The aim was a mean nearest-neighbour distance of 2.4579 Å for Zn5Te2Se2S (Imm2), to within 0.0006 Å, by adjusting the strain along [100] under uniaxial stress. The calculations used PBEsol in VASP. The available settings are limited to -2.4, -1.6, -0.8 and 0 %, so the answer has to be taken from among these.

At -2.4 %, the calculation gives 2.4500 Å. At this point the result is too low. It is known that stretching a crystal usually moves its atoms apart, so the search moves to -0.8 %. This gives 2.4578 Å. This agrees with 2.4579 Å within the tolerance, so no further runs are needed.